Our task is to find the biaxial strain in the (001) plane at which Si2GeSn (Cm) has a volume per atom of 23.56 Å³, within 0.04 Å³. Calculations with PBEsol, run in GPAW, will answer it. We can carry out runs at -1, -0.5, 0, +0.5 and +1 % and at no other settings.

The search opens with a run at 0 %, which gives 23.93 Å³. So far the value is too high. Physics gives a clear hint here: stretching a crystal usually gives it more volume. Following that hint, we move to -1 % and obtain 23.55 Å³. This is within the tolerance, and the search ends here after two runs.